Target: an in-plane stress of -4.32 GPa for Ru (fcc), within 0.80 GPa. Setting: biaxial strain in the (111) plane. Method: PBEsol in Quantum ESPRESSO 7.5. Calculations are available only at -1, -0.5, +0.5 and +1 %.

We start at +0.5 %. This gives 3.67 GPa. The current result is too high. It is known that more stretching needs more tensile stress. The search therefore moves to -1 %, which gives -8.01 GPa.

A linear estimate from the last two runs gives about -0.53 %. We run at -0.5 %, the closest setting, and obtain -3.89 GPa. The target is reached within the tolerance. In total, three runs were made.

The following table gives every run in sequence.

| strain (%) | in-plane stress (GPa) |
|---|---|
| 0.5 | 3.67 |
| -1 | -8.01 |
| -0.5 | -3.89 |